Selecting from crystals that contain germanium by density

This search covers 13 crystals that contain germanium, and the aim is a density of 4.5 g/cm³ within 0.2 g/cm³. Candidates are calculated one by one with PBEsol in the unnamed plane-wave code.

The table below lists the mean atomic mass, already known, for each candidate.

| candidate | structure | mean atomic mass (u) |
|---|---|---|
| GeSe2 | I-42d | 76.9 |
| CdGeAs2 | chalcopyrite | 83.7 |
| GeH2 | I4/mmm | 24.9 |
| CsGeCl3 | R3m | 62.4 |
| MnGaGe | P4/nmm | 65.8 |
| Ni2Ge | Pnma | 63.3 |
| HfGe | CsCl type | 125.6 |
| SiGe | wurtzite | 50.4 |
| Si2Ge | P-3m1 | 42.9 |
| SiGe3 | R-3m | 61.5 |
| Co5Ge7 | I4mm | 66.9 |
| V4GeS8 | Imm2 | 41.0 |
| GeP3 | R-3m | 41.4 |

For crystals that contain germanium, earlier results point to a link: a higher mean atomic mass usually comes with a higher density. The search uses this as a guide.

The first candidate is GeSe2, with a density of 4.8 g/cm³.

This is too high, so a crystal with a lower mean atomic mass is next: Co5Ge7, with 66.9 u. It gives 8.2 g/cm³.

The result for Co5Ge7 moved away from the target, against the rule of thumb, so the mean atomic mass is not all that counts. The search continues. Since the result is above the target, the next candidate has a lower mean atomic mass. The choice is V4GeS8 (41.0 u), which gives 4.1 g/cm³.

Drawing a straight line through the two latest results gives a mean atomic mass of about 43.5 u. Among the remaining crystals, Si2Ge (42.9 u) is nearest, with a result of 3.4 g/cm³.

This does not follow the rule of thumb: Si2Ge lies further from the target than before, so more than the mean atomic mass is involved. The search continues. With the result too low, SiGe is chosen for its higher mean atomic mass of 50.4 u. It yields 3.9 g/cm³.

According to a straight line through the last two points, a mean atomic mass of about 59.4 u should meet the target. The closest remaining choice, SiGe3 at 61.5 u, gives 4.6 g/cm³.

Its value matches the target of 4.5 g/cm³ within the tolerance, so the search ends here.